Calculations with PET-OMat-S, run in UPET, are made one candidate at a time to find which of 13 crystals that contain nickel reaches a density of 5.210 g/cm³, within 0.400 g/cm³. The table below lists the mean atomic mass of each candidate, which is already known.

```
candidate      structure  mean atomic mass (u)
NiAu                R-3m                127.83
Sc5NiN6            P-3m1                 30.63
Al2NiAgRu           I4mm                 64.32
AlNi2Ru          Heusler                 61.36
In8Ni2AgAu          P422                111.73
NiMoP2          P6_3/mmc                 54.15
MnNiRhGe           F-43m                 72.29
CoNiPt2            I-4m2                126.95
NbGa2Ni9          P4/mmm                 63.38
Al8CoNiPt2Ru4     I4/mmm                 70.50
Al8CoNiRh2Ru4       Cmmm                 58.97
In2NiF4           I4/mmm                 52.05
TiNiIrRu            P4mm                 99.96
```

For crystals that contain nickel, earlier results suggest that the mean atomic mass and the density tend to rise together. Candidates with a higher mean atomic mass are therefore expected to have a higher density. The search begins with Al2NiAgRu. Its density is 7.671 g/cm³. Since the value is too high, we turn to In2NiF4, with a lower mean atomic mass of 52.05 u. The result is 5.045 g/cm³. The result is close enough to 5.210 g/cm³, so this crystal is the one the search was looking for.